### Target lattice parameter a for SrMgH4 (Cmc2_1) and the pressure that gets there

Runs with PBE in the unnamed plane-wave code are used to pin down the pressure at which the lattice parameter a of SrMgH4 (Cmc2_1) equals 3.8906 Å, to within 0.0030 Å. For reference, the available settings are 0, 2, 4 and 6 GPa, and no others.

First run at 0 GPa: 3.9575 Å.
Current result too high. Physically, pressure usually shortens the lattice parameters. That points towards 2 GPa, which returns 3.9309 Å.
That step helped but fell short, and the next run goes on to 4 GPa. Result: 3.9105 Å.
By a linear estimate the target sits at about 6.0 GPa, so the next run is at the nearest available setting, 6 GPa. Result: 3.8923 Å.
This meets the target of 3.8906 Å to within the tolerance, and the search ends.

For the record, every run described above, oldest first:

| pressure (GPa) | a (Å) |
|---|---|
| 0 | 3.9575 |
| 2 | 3.9309 |
| 4 | 3.9105 |
| 6 | 3.8923 |